Target: volume per atom of Ge3N4 (P6_3/m) equal to 12.719 Å³, within 0.040 Å³. The biaxial strain in the (0001) plane needed is found from SevenNet-0 calculations in SevenNet. No settings other than -1.2, 0, +1.2 and +2.4 % can be run.

The first run is made at +1.2 %. Result: 12.951 Å³. The value so far is too high. Since stretching a crystal usually gives it more volume, the next setting was taken on the side this indicates: -1.2 %, which gave 12.493 Å³.

A straight line through the last two runs reaches the target at about 0.0 %. The nearest available setting, 0 %, gives 12.718 Å³. The result lies within the tolerance of the target, so the search was ended after three runs.